Finding the biaxial strain in the (0001) plane that gives MgZnGe2O6 (R3) the wanted volume per atom

The task is to find the biaxial strain in the (0001) plane that brings the volume per atom of MgZnGe2O6 (R3) to 10.37 Å³, within 0.03 Å³, using MACE-MPA-0 in MACE. Here the choice is fixed in advance: a run is possible at -2, -1, 0, +1 and +2 % and at no other setting.

At 0 %, the first calculation comes out at 10.21 Å³.

We are too low at this point. The physics helps here: stretching a crystal usually gives it more volume. So we move to +1 %, and that gives 10.35 Å³. Close enough to 10.37 Å³, and the search ends after two runs.